At which pressure does CoCuAg2 (Pmm2) have a Fermi velocity of 5.99 ×10⁵ m/s, within 0.02 ×10⁵ m/s? The calculations below, done with r2SCAN in VASP 6.6.1, answer this. These values rest on structures relaxed with PBEsol. Runs are possible only at 0, 3, 6, 9 and 12 GPa.

The first setting is 3 GPa. The result is 6.06 ×10⁵ m/s. The value is too high. With only one run the direction is unknown, so I tried 9 GPa, which gives 5.89 ×10⁵ m/s.

The linear estimate from the last two runs is about 5.5 GPa. The closest setting available is 6 GPa, giving 5.98 ×10⁵ m/s. The result is within the tolerance. The search is finished after three runs.